## Zn2Cd2SeS3 (P3m1): in-plane stress as a function of biaxial strain in the (0001) plane

The question is at which biaxial strain in the (0001) plane the in-plane stress of Zn2Cd2SeS3 (P3m1) reaches 2.88 GPa, within 0.30 GPa. Calculations with PBEsol in VASP answer it. The permitted settings are -3, -1.5, +1.5 and +3 %. Runs at other settings are not possible.

Starting at -3 % gives a value of -3.44 GPa. It is known that more stretching needs more tensile stress. The value reached so far is too low. The next run therefore uses -1.5 %. Its result is -1.66 GPa. Drawing a straight line through the last two results gives about +2.3 %. The closest setting available is +3 %. It yields 2.88 GPa. This is close enough to the target. No further runs are needed.